### Finding the thickness of a film with (001) faces that gives GeO2 (rutile) a chosen ionisation energy

We want to know at which thickness of a film with (001) faces the ionisation energy of GeO2 (rutile) reaches 7.035 eV, within 0.008 eV. We answer this with PBE calculations in the unnamed code. Runs are available at 5.8, 7.3, 8.7 and 10.2 Å and at no other settings.

At 10.2 Å, the starting point, the calculation yields 6.967 eV. With the starting setting at the edge of what is available and its result below the target, the search can only proceed in one direction. It moves to 8.7 Å, where the calculation returns 7.033 eV. The target is reached at 8.7 Å, where the result is 7.033 eV. In total the search needed two runs.